### NiRuSi4 (P4/mmm): setting the density by biaxial strain in the (110) plane

For NiRuSi4 (P4/mmm), the density depends on biaxial strain in the (110) plane. Which value gives 5.320 g/cm³, within 0.007 g/cm³? PBE calculations in VASP 6.6.1 decide. The choice of settings is fixed. Calculations can be done at -1.5, 0, +1.5 and +3 %, and at no other values.

Run one is at +3 %. It yields 5.174 g/cm³. Our value is too low. Because stretching a crystal usually lowers its density, the search moves toward +1.5 %. That run gives 5.231 g/cm³. A straight line through the last two runs reaches the target near -0.8 %. The closest available setting is -1.5 %. It gives 5.322 g/cm³. It meets the tolerance. In total the search took three runs.